# Share of B replaced by Al as a handle on the volume per atom of BN (zinc blende)

The question here is which share of B replaced by Al brings the volume per atom of BN (zinc blende) to 9.4 Å³, with a tolerance of 0.2 Å³. The runs were done with PET-OMat-S in UPET. We can run the calculations at 0, 25, 50, 75 and 100 %, and at no other settings.

We start at 0 % and obtain 5.9 Å³. An extreme setting was used first, and the result was too low. The remaining candidates all lie on one side of it. Next is 25 %, with a result of 7.1 Å³. A linear estimate from the last two runs puts the target near 73 %. We run at 75 %, the closest setting available, and get 9.4 Å³. This meets the target of 9.4 Å³ within the tolerance, so no further runs are needed. In total the search took three runs.